At which biaxial strain in the (111) plane does SiC (zinc blende) reach a volume per atom of 10.55 Å³, within 0.02 Å³? This is answered with PBEsol calculations in VASP. Only the settings -1, -0.5, 0, +0.5 and +1 % are available for calculation.

A first calculation at 0 % gives 10.35 Å³.

The search has so far given a value that is too low. We used the fact that stretching a crystal usually gives it more volume to choose the next setting. That setting is +0.5 %. The result is 10.45 Å³.

The last two runs, joined by a straight line, point to about +1.00 %. The closest available setting, +1 %, gives 10.54 Å³.

This result matches the target of 10.55 Å³ within the tolerance. The search ends here, after three runs.